Calculations with MACE-MPA-0 (MACE) were used to establish which share of Co replaced by Ni brings the lattice parameter a of YCo5 (P6/mmm) to 4.926 Å, with a tolerance of 0.001 Å. At 0, 3.33, 6.67 and 10 %, and at no other setting, runs could be performed.

A value of 4.930 Å is obtained in the first run, at 3.33 %.

With the result too high and no direction yet known, a second calculation at 6.67 % gives 4.926 Å. This lies within the tolerance, so the search ends here.